### Finding the strain along [100] under uniaxial stress that gives Sn8Te2Se3S3 (Pm) a set minimum direct gap

The minimum direct gap of Sn8Te2Se3S3 (Pm) depends on the strain along [100] under uniaxial stress. We look for the setting that gives 0.86 eV, within 0.01 eV. Each run uses HSE06@PBE in GPAW. Before these calculations we relax all structures with rev-vdW-DF2. We restrict the search to the settings we can compute, which are -3, -1.5, 0, +1.5 and +3 %.

The search starts at 0 %, with a result of 0.92 eV.

Too high. To find the direction we need a second point. At −1.5 % the result is 0.86 eV. That is close enough to 0.86 eV, and we stop here after two runs.